# Which of the crystals of space group P2_1/c has the band gap we want

The question was which of 14 crystals of space group P2_1/c comes to a band gap of 3.298 eV, within 0.100 eV. I calculated the band gap one candidate at a time with LDA in CP2K 2026.2. Earlier calculations give the volume per atom for every candidate, and I have collected these in the following table.

```
candidate  volume per atom (Å³)
ZnGeN2                     11.5
ZrS2                       19.2
InCuBr3                    23.8
SiGeO4                      8.3
BiSe                       29.1
ZnP4                       17.5
VO2                         8.8
CrInBr3                    25.8
La2MgTiO6                  11.8
ZnSiN2                     10.6
ZrSnO4                     11.1
TiO2                        9.3
Sn2P2O7                    14.4
ZrO2                       11.3
```

Among crystals of space group P2_1/c, a larger volume per atom has mostly gone with a smaller band gap in earlier results, which helped decide which candidate to try. The search began with InCuBr3, at 0.000 eV. Since the result was below the target, I moved to TiO2, with a smaller volume per atom of 9.3 Å³, and got 2.128 eV. Being too low, the result pointed to a crystal with a smaller volume per atom. That was SiGeO4, at 8.3 Å³, with a result of 3.366 eV. This is therefore the crystal the search was meant to find, reached after three runs.